# The thickness of a film with (0001) faces at which SiO2 (P3_221) reaches a set mean nearest-neighbour distance

This section looks for the thickness of a film with (0001) faces that gives SiO2 (P3_221) a mean nearest-neighbour distance of 1.578 Å, within 0.001 Å. All runs use PBEsol in VASP 6.6.1. Calculations are available only at 5.5, 7.3, 9.1 and 10.9 Å.

Run 1 is at 9.1 Å and gives 1.595 Å.

The value so far is above the target. The direction of change is not yet known. A second run at 10.9 Å gives 1.599 Å.

The direction was wrong. The next setting is 5.5 Å, on the opposite side. It yields 1.578 Å.

The tolerance is met. The search took three runs in total.